# Solving for the pressure at which BAs (zinc blende) reaches a target band gap

We seek the pressure at which BAs (zinc blende) has a band gap of 1.77 eV, within 0.01 eV. The calculations use G0W0@PBE in VASP 6.6.1. Before these calculations, the structures had been relaxed with PBEsol. Only the following settings can be computed: 0, 4, 8, 12 and 16 GPa.

The search begins at 4 GPa. This gives 1.74 eV. Too low. A single run cannot show the direction. The next run is at 12 GPa. It yields 1.70 eV. A linear estimate puts the target at about -2.0 GPa. The closest setting we can use is 0 GPa. This yields 1.77 eV. This matches the target of 1.77 eV within the tolerance. The search ends after three runs.